The question is which of 10 films that contain zinc has an electron affinity of 4.08 eV, within 0.05 eV. The electron affinity is calculated with WC in GPAW, for one candidate at a time. The geometry of each crystal was relaxed beforehand, using PBEsol. The table below lists the band gap of each candidate. These values come from earlier calculations.

```
candidate          crystal structure                    film  band gap (eV)
CdZnS2(11-20)                      –   8 Å, S at the surface           2.13
MgZnO2(110)                        –  8 Å, Zn at the surface           1.28
Zn2Cd2TeS3(11-20)                  –  8 Å, Te at the surface           2.15
MgZnSe2(11-20)                   R3m                   6.1 Å           2.32
ZnSe(10-10)                 wurtzite                  13.8 Å           1.61
Zn2TeS(11-20)                    R3m                   4.0 Å           2.89
Zn3CdO4(010)                      Cm                   8.3 Å           0.99
Mg2ZnHg2Te5(010)                  Cm                   6.8 Å           1.49
ZnO(001)                   rock salt                   8.5 Å           0.80
MgZnTe2(11-20)                  P3m1                   6.6 Å           2.28
```

Among films that contain zinc, the band gap and the electron affinity mostly move in opposite directions. So a larger band gap points to a smaller electron affinity. This guides the next choice.

The search starts with Zn2Cd2TeS3(11-20). It gives 3.68 eV.

This falls short of the target. The next crystal, ZnSe(10-10), has a smaller band gap of 1.61 eV. Its result is 4.06 eV.

So this crystal meets the target of 4.08 eV. The search stops.